# Selecting from crystals of space group Cm by volume per atom

There are 12 crystals of space group Cm to choose from. We want a volume per atom of 17.62 Å³, with a tolerance of 0.80 Å³. VASP computes one candidate at a time with PBE. The following table shows the mean atomic mass for each candidate. These values are known in advance.

| candidate | mean atomic mass (u) |
|---|---|
| Bi6Te8Se | 157 |
| TiO2 | 27 |
| Be3Br | 27 |
| Li2ZnO2 | 22 |
| ZnBe4Te | 38 |
| NiPdIrWMo | 127 |
| Sb | 122 |
| Si3Bi2TeSe2 | 98 |
| Mg5As | 33 |
| BaAlH6 | 21 |
| Al3InAs4 | 62 |
| GaAl3As4 | 56 |

We limit the rule to crystals of space group Cm. For these, earlier results show that a higher mean atomic mass mostly means a larger volume per atom. The next candidate is chosen accordingly. First candidate: GaAl3As4, with a volume per atom of 23.67 Å³. This is too high. So a crystal with a lower mean atomic mass comes next. That is BaAlH6, with a mean atomic mass of 21 u. It gives 14.81 Å³. The last two results define a straight line. It reaches the target at a mean atomic mass of roughly 32 u. The nearest candidate left is Mg5As, at 33 u, which gives 21.76 Å³. The result lies above the target. So we move to a lower mean atomic mass. Li2ZnO2, with 22 u, gives 11.36 Å³. The value is too low. We choose TiO2, whose mean atomic mass is higher, at 27 u. It returns 18.07 Å³. This crystal fits. The search is complete after five runs.